### The band gap of MgZnO2 (P3m1) as the share of Mg replaced by Cd is varied

We sought the share of Mg replaced by Cd at which the band gap of MgZnO2 (P3m1) reaches 1.724 eV, within 0.090 eV. The band gap was calculated with LDA in GPAW 26.7.0. Structural relaxation had been done with PBEsol before these calculations. Only 0, 33.3, 66.7 and 100 % are available as settings for the runs.

At 66.7 %, the result is 0.616 eV. Too low. The next run, at 33.3 %, shows which way to go: it gives 1.219 eV. A straight line through the last two runs points to about 5 %. The run at 0 %, the nearest setting, gives 1.739 eV. This meets the target within the tolerance. The search required three runs.